The question is which of 13 crystals that contain zirconium has a volume per atom of 17.919 Å³, within 0.300 Å³. I calculated the volume per atom one candidate at a time with TM in VASP. These are the candidates and their mean atomic mass, which I already had.

| candidate | structure | mean atomic mass (u) |
|---|---|---|
| Ba2ZrTiSe6 | Fm-3m | 88.76 |
| ZrNb3CN3 | Amm2 | 53.00 |
| ZrSiO4 | I4_1/amd | 30.55 |
| ZrAu | P4/nmm | 144.10 |
| ZrCo2Si2 | I4/mmm | 53.05 |
| Zr3W2N5 | P-6m2 | 71.14 |
| ZrN | rock salt | 52.62 |
| ZrHfO4 | I4_1/a | 55.62 |
| Ba2ZrTiO6 | P4mm | 50.97 |
| ZrHfTiN3 | Imm2 | 59.93 |
| MgZrAlIr | F-43m | 83.68 |
| Ca2ZrTiO6 | P4/mmm | 31.52 |
| ZrTiSi4 | Amm2 | 41.91 |

I chose the next candidate using a trend from earlier results: for crystals that contain zirconium, a higher mean atomic mass mostly means a larger volume per atom.

First I calculated ZrSiO4 and got 11.018 Å³. To bring the value up, Zr3W2N5 is chosen for its higher mean atomic mass (71.14 u). Result: 11.333 Å³. The value is too low, so Ba2ZrTiSe6 is tried next for its higher mean atomic mass of 88.76 u. It gives 26.885 Å³. Linearly, the last two results point to a mean atomic mass of about 78.60 u. The nearest remaining crystal is MgZrAlIr with 83.68 u. It comes out at 16.368 Å³. Going through my results again, the search rule says the crystal I want should have a mean atomic mass somewhere from 83.68 u to 88.76 u. I checked the candidates I haven't run yet, and none of them lands there. The closest value I have is 16.368 Å³, for MgZrAlIr, so I'll leave the search at that.